The question for this part of the work was which of 14 crystals that contain aluminium reaches a minimum direct gap of 8.03 eV, within 0.30 eV. We answered it with HSE06 calculations in Quantum ESPRESSO 7.5, one candidate after another. All calculations start from structures that had previously been relaxed with r2SCAN.

The following table lists the candidates together with their mean atomic mass, known in advance.

```
candidate              mean atomic mass (u)
AlP (wurtzite)                           29
Al2SiO5 (P-1)                            20
Al2AgAuO4 (P-6m2)                        53
YAlO3 (P3m1)                             33
Y3Sc2AlN6 (P2/m)                         39
LiAl2AgO4 (P-6m2)                        29
Al2O3 (R3m)                              20
BaHfAl2O6 (P4/mmm)                       47
AlCuPt2F12 (P-1)                         44
HfAlAu (half-Heusler)                   134
Al4C3 (R-3m)                             21
Al2SiO5 (C2/c)                           20
BaZrAl2O6 (P4/mmm)                       38
Al2PN (P3m1)                             25
```

Since earlier work on crystals that contain aluminium found that a higher mean atomic mass usually accompanies a smaller minimum direct gap, the candidates were chosen with this in mind.

1. The first candidate was Al2AgAuO4, whose minimum direct gap came out as 2.69 eV.
2. This is too low, so we turned next to a crystal with a lower mean atomic mass, namely Al2SiO5 (P-1), whose mean atomic mass is 20 u. It gave 7.87 eV.

That matches the target of 8.03 eV, and the search was complete.